## Screening crystals of two elements for a target maximum zone-centre phonon frequency without LO shift

Among 12 crystals of two elements, we look for one with a maximum zone-centre phonon frequency without LO shift of 278.74 cm⁻¹ within 20.00 cm⁻¹, calculating candidates one at a time with revPBE+D3 in SIESTA 5.4.2.

The mean nearest-neighbour distance of each candidate, known from earlier calculations, is listed below.

| candidate | mean nearest-neighbour distance (Å) |
|---|---|
| Cu2O (Pn-3m) | 1.86 |
| HgS (wurtzite) | 2.54 |
| HgSe (wurtzite) | 2.66 |
| ZnS (wurtzite) | 2.34 |
| LaBr3 (P6_3/m) | 3.14 |
| LaCl3 (P6_3/m) | 2.95 |
| BN (wurtzite) | 1.56 |
| ZnSe (wurtzite) | 2.47 |
| ZnO (wurtzite) | 2.00 |
| HgTe (wurtzite) | 2.83 |
| LaI3 (P6_3/m) | 3.34 |
| CdS (zinc blende) | 2.52 |

Earlier results for crystals of two elements show that those with a larger mean nearest-neighbour distance mostly have a lower maximum zone-centre phonon frequency without LO shift, which guides the choice.

1. BN comes first and gives 1125.88 cm⁻¹.
2. A larger mean nearest-neighbour distance should lower the result, so LaBr3 (3.14 Å) is calculated next, giving 164.66 cm⁻¹.
3. Linearly, the last two results point to a mean nearest-neighbour distance of about 2.95 Å. Among the remaining candidates, LaCl3 (2.95 Å) is closest. It gives 260.72 cm⁻¹.

It is thus the crystal sought, identified after three runs.